Target: a minimum optical phonon frequency of 106.3 cm⁻¹ for ZnSnO3 (R-3), with a tolerance of 0.6 cm⁻¹. The setting to vary is the biaxial strain in the (0001) plane, and the calculations use PBEsol in VASP. The settings available for the runs are 0, +1, +2 and +3 %, and no others.

At 0 %, the first result is 115.3 cm⁻¹. The value from the first run, made at the extreme setting, is too high. With only one direction left, we take +1 % next. The result is 110.4 cm⁻¹. A linear estimate based on the last two runs gives +1.8 %. Next is +2 %, the closest available setting, with a result of 106.1 cm⁻¹. This meets the target of 106.3 cm⁻¹ within the tolerance. The search is complete.